Using GPAW 26.7.0 with PBEsol, I determine at which strain along [001] under uniaxial stress the uniaxial stress of InPS4 (I-4) is -0.234 GPa, to within 0.040 GPa. My calculations are restricted to the settings -3, -1.5, +1.5 and +3 %, so I cannot evaluate any value in between.

The first run, at +1.5 %, gives 0.215 GPa. The result so far is too high. Since more stretching needs more tensile stress, I move to -3 %, which gives -0.426 GPa. A straight line through the last two runs reaches the target at about -1.7 %. The nearest available setting is -1.5 %, which gives -0.230 GPa. This is close enough to -0.234 GPa, so no further run is needed.